At which biaxial strain in the (10-10) plane does the maximum zone-centre phonon frequency without LO shift of GaAs (wurtzite) reach 264.8 cm⁻¹, within 0.8 cm⁻¹? We answer this with PBEsol calculations in GPAW. Our calculations admit no settings other than -2, -1, 0, +1 and +2 %.

A first calculation at 0 % returns 268.4 cm⁻¹. Too high a value and only one run leave the direction open. A second calculation at −1 % returns 272.8 cm⁻¹.

A straight line through the two latest runs meets the target near +0.8 %. The closest setting on offer is +1 %. It returns 265.3 cm⁻¹. The value falls within the tolerance, which concludes the search.